### Selection of crystals of space group P4/mmm with a given minimum optical phonon frequency

Which of 11 crystals of space group P4/mmm has a minimum optical phonon frequency of 176.6 cm⁻¹, within 5.0 cm⁻¹? The minimum optical phonon frequency is calculated with PW91 in SIESTA, one candidate at a time. The following table gives each candidate with its volume per atom, taken from earlier calculations.

```
candidate  volume per atom (Å³)
CuIr                      13.47
TiAl2Rh                   15.10
Al2NiCu                   12.74
LaPd2As2                  20.44
ZnCdPt2                   16.07
Ta2Cu                     18.02
Zn2CoAg                   13.80
TiAl2Cu                   14.80
HfCrFe2                   13.19
InH2F                     15.82
TaNbC2                    11.29
```

Since earlier results for crystals of space group P4/mmm mostly pair a larger volume per atom with a lower minimum optical phonon frequency, the candidates are chosen accordingly.

1. A first calculation for TiAl2Rh gives 137.6 cm⁻¹.
2. The result falls short of the target. The next candidate therefore has a smaller volume per atom: Al2NiCu (12.74 Å³), which gives 134.1 cm⁻¹.
3. The result for Al2NiCu moved away from the target, against the rule of thumb, so the volume per atom is not all that counts. The search continues. Being below the target, this calls for a smaller volume per atom. TaNbC2, at 11.29 Å³, gives 175.9 cm⁻¹.

This crystal meets the target of 176.6 cm⁻¹ within the tolerance, and the search stops.